The question is which of 11 crystals that contain bromine has an elastic constant C13 of 67 GPa, within 1 GPa. The elastic constant C13 is calculated with PET-OMat-S in UPET, one candidate at a time. The following table gives, for each candidate, the formation energy obtained in earlier calculations.

\begin{tabular}{lr}
\hline
candidate & formation energy (eV/atom) \\
\hline
Li5BrCl4 (I4/mmm) & -1.895 \\
Cu3Ag2BrCl4 (R3m) & -0.501 \\
NaYBr2Cl2 (R3m) & -2.027 \\
ZrBrCl (P4/nmm) & -1.086 \\
Na5BrCl4 (I4/mmm) & -1.896 \\
Cd2SbBr (R-3m) & -0.276 \\
Rb3BrCl2 (P-3m1) & -1.954 \\
Tl3BrCl2 (P-6m2) & -1.092 \\
Ni2PBr (P-4m2) & -0.106 \\
Cs2NiBrCl5 (I4mm) & -1.335 \\
HfBrCl (P4/nmm) & -0.758 \\
\hline
\end{tabular}

Earlier results for crystals that contain bromine point to a tendency for the elastic constant C13 to be higher when the formation energy is higher, and the search makes use of this.

1. The crystal HfBrCl comes first, and its elastic constant C13 turns out to be 31 GPa.
2. Since the result lies below the target, the next candidate should have a higher formation energy. The crystal Ni2PBr, with -0.106 eV/atom, gives 67 GPa.

With this the result falls inside the tolerance, which identifies the crystal that was looked for.